This search aims to find the pressure at which Co4NiRh (P3m1) attains a lattice parameter a of 2.5098 Å, to within 0.0010 Å, using PBEsol calculations in VASP. Only the settings 0, 2, 4 and 6 GPa were available for the calculations, and any answer must be drawn from them.

The first run, at 0 GPa, gives 2.5167 Å. The value so far was too high. Because pressure usually shortens the lattice parameters, the next run used 2 GPa, which gave 2.5099 Å. This meets the target of 2.5098 Å within the tolerance, and the search stops.